# ZrHfO4 (Pmmn): the strain along [001] under uniaxial stress for a given density

The task is to find the strain along [001] under uniaxial stress at which ZrHfO4 (Pmmn) has a density of 8.167 g/cm³, within 0.008 g/cm³. The calculations use PBE in VASP. The available settings are limited to -0.8, 0, +0.8 and +1.6 %.

The first run is at 0 % and gives 8.113 g/cm³. So far the value is too low. It is known that stretching a crystal usually lowers its density. This points to -0.8 % as the next setting. The result is 8.165 g/cm³. This lies within the tolerance. The search ends after two runs.